Using CP2K 2026.2 with LDA, a series of runs for TiCu (WC type) was made to locate the pressure that gives a Fermi velocity of 2.79 ×10⁵ m/s to within 0.01 ×10⁵ m/s. All crystal structures were relaxed beforehand with r2SCAN. Runs are restricted to 0, 1.5, 3 and 4.5 GPa.

The search begins at 0 GPa, where the result is 2.74 ×10⁵ m/s. At the outermost setting the value already fell short of the target, which leaves settings on one side only. Of these, 3 GPa is run next, with a result of 2.84 ×10⁵ m/s.

The linear estimate based on the last two runs is about 1.5 GPa. Running at the nearest available setting, 1.5 GPa, yields 2.79 ×10⁵ m/s. With this value inside the tolerance, the search is complete.